We want to know at which biaxial strain in the (0001) plane the volume per atom of AlBiO3 (R3c) comes to 10.64 Å³, allowing a deviation of 0.03 Å³. Calculations with PBEsol in ABINIT give the answer. Keep in mind that the settings are fixed in advance. Only -2, -1, 0, +1 and +2 % can be used.

As a starting point, we take 0 %. The result is 10.97 Å³. At this point the value is too high. It is known that stretching a crystal usually gives it more volume, so the search moves to -1 %. The result there is 10.81 Å³. A linear estimate from the last two runs puts the target near -2.1 %. The nearest setting we can use is -2 %. It gives 10.64 Å³. With this result close enough to 10.64 Å³, the search ends after three runs.